**BiSb3Te2Se4 (Pm): solving for the biaxial strain in the (001) plane that yields a given volume per atom**

This search looks for the biaxial strain in the (001) plane that brings the volume per atom of BiSb3Te2Se4 (Pm) to 28.2 Å³ within 0.1 Å³, using MACE with MACE-MPA-0+D3(BJ). Only the following settings are available for runs: -3, -1.5, 0, +1.5 and +3 %.

At +3 %, the first calculation comes out at 29.1 Å³. We know that stretching a crystal usually gives it more volume. With the current value too high, the workflow steps to +1.5 % and obtains 28.8 Å³. The last two results, joined by a straight line, point to about -1.5 %. Running at the nearest available setting, -1.5 %, gives 28.2 Å³. Since the value is within the tolerance, the workflow stops at this point.